To find at which biaxial strain in the (10-10) plane the volume per atom of TiWPC (R3m) comes to 12.861 Å³, within 0.030 Å³, we ran calculations with PBEsol in the unnamed code. The available settings are limited to 0, +1.2, +2.4 and +3.6 %, and no runs are possible between or beyond them.

A first run at 0 % gives 12.448 Å³.

The value so far is too low. Since stretching a crystal usually gives it more volume, the next run moves to +1.2 %, which gives 12.643 Å³.

From the last two runs, a linear estimate places the target near +2.5 %. The run at +2.4 %, the nearest available setting, gives 12.842 Å³.

That is within the accepted range of the target, so the search finishes here.